Searching crystals of 5 elements for a set mean nearest-neighbour distance

Of 16 crystals of 5 elements, we looked for one with a mean nearest-neighbour distance of 2.13 Å to within 0.03 Å, calculating the mean nearest-neighbour distance with r2SCAN in VASP for one candidate at a time. The mean atomic mass was already known for each candidate and is listed below.

```
candidate,structure,mean atomic mass (u)
Al2In2BiSbAs2,Pmm2,96
ZnCd2Hg3Te3S3,Cm,114
Zn4Sn4Sb2AsP5,P1,76
AlGaIn2As3P,Cm,73
CoNi4Pt2RuSi8,Cm,63
CdCu4HgSn2Te8,Amm2,114
KLaMgWO6,F-43m,48
Na3MnAsCO7,P2_1/m,25
Cd2Pb2TeSe2S,Pm,120
BaCaSn4Pb2O12,P4/mmm,63
Ti4NbW2MoSi8,Amm2,61
KMgNbWO6,F-43m,44
LaTiAlGeO6,F-43m,38
TiTaNbVO8,Pm,42
TiSn3TeSe3S4,Cm,75
KCdGeO3F,P-6m2,42
```

Earlier results for crystals of 5 elements showed that those with a higher mean atomic mass mostly had a larger mean nearest-neighbour distance, and this guided the choice. The mean nearest-neighbour distance of CdCu4HgSn2Te8, the first candidate, was 2.64 Å. Since the result was too high, we chose BaCaSn4Pb2O12, with a lower mean atomic mass of 63 u. It gave 2.21 Å. The linear estimate pointed to a mean atomic mass of about 54 u. Among the remaining candidates, KLaMgWO6 was nearest with 48 u, and it gave 2.10 Å. This was the crystal the search had been looking for, found after three runs.